### Matching a wanted maximum zone-centre phonon frequency without LO shift within crystals that contain phosphorus

The task is to find which of 8 crystals that contain phosphorus reaches a maximum zone-centre phonon frequency without LO shift of 289 cm⁻¹ ±20 cm⁻¹. Candidates are run one by one with PET-MAD-S 1.6 in UPET.

Here are the candidates with their bulk modulus, taken from earlier calculations:

```
candidate	bulk modulus (GPa)
Al5Ga2As5P2 (R3m)	70
W2Mo2BP (P2_1)	262
LiPbP (P4_2/mmc)	38
Zn2Pb2As3P (R3m)	54
In6Sb3As2P (Pm)	50
Ca3PI3 (Pm-3m)	33
Pb6As3P (R-3m)	39
GaAuAsP (Pm)	74
```

The choice uses a trend from earlier results for crystals that contain phosphorus: where the bulk modulus is higher, the maximum zone-centre phonon frequency without LO shift is mostly higher too.

First up: Al5Ga2As5P2, giving 448 cm⁻¹.

Too high. A lower bulk modulus should help, so Ca3PI3 (33 GPa) comes next and yields 193 cm⁻¹.

Joining the last two results by a straight line, the target falls at a bulk modulus of about 47 GPa. Next is In6Sb3As2P, at 50 GPa: 292 cm⁻¹.

That is the one, so no further candidates need to be checked.